The task is to find which of 10 crystals of space group R32 has a volume per atom of 14.20 Å³, within 0.50 Å³. The volume per atom is calculated for one candidate at a time with PBE in VASP 6.6.1. For every candidate, the mean atomic mass is known beforehand and given below.

\begin{tabular}{lr}
\hline
candidate & mean atomic mass (u) \\
\hline
YAlO3 & 32.8 \\
BaHfFe2O6 & 52.4 \\
Ba2Au3Sb3O8 & 84.9 \\
LaSc2FeO6 & 38.1 \\
Cs3Rb5Pb2Cl12 & 75.7 \\
YScO3 & 36.4 \\
LaYFe2O6 & 43.5 \\
RbZn2BO3F2 & 34.8 \\
Al5InN6 & 27.8 \\
Sr3EuSi8 & 53.3 \\
\hline
\end{tabular}

Among crystals of space group R32, a higher mean atomic mass has mostly gone with a larger volume per atom in earlier results, and the search uses this to choose the next candidate.

We start with Al5InN6, which gives 10.88 Å³. Too low, so we choose a higher mean atomic mass. The next candidate is RbZn2BO3F2 (34.8 u), which gives 17.86 Å³. A straight line through the last two results puts the target at a mean atomic mass of about 31.1 u. Of the candidates left, YAlO3 comes nearest (32.8 u), and it gives 11.64 Å³. At this point the search has run out of useful candidates. Based on what we have computed and on the rule we followed, the wanted crystal should have its mean atomic mass somewhere between 32.8 u and 34.8 u. None of the remaining candidates does. The closest we came was YAlO3, with 11.64 Å³.